The question addressed was at which pressure the maximum atomic spin moment of Mn2Ni2N (Cmmm) attains 2.562 μB, within 0.008 μB. It was answered by PW91 calculations performed with FLEUR MaX-R8.1. The calculations were based on structures relaxed in advance with PBE. The accessible settings are restricted to 0, 3, 6 and 12 GPa, and no runs are possible at any other value.

The search was started at 0 GPa. The result was 2.608 μB. A value above the target was obtained in the first run, which used a setting at one end of the range. The search is therefore continued on the one remaining side, with 6 GPa. The result is 2.521 μB.

The last two results, joined by a straight line, place the target at about 3.2 GPa. At 3 GPa, the nearest setting available, 2.563 μB was obtained. This lies within the tolerance, and the search is ended.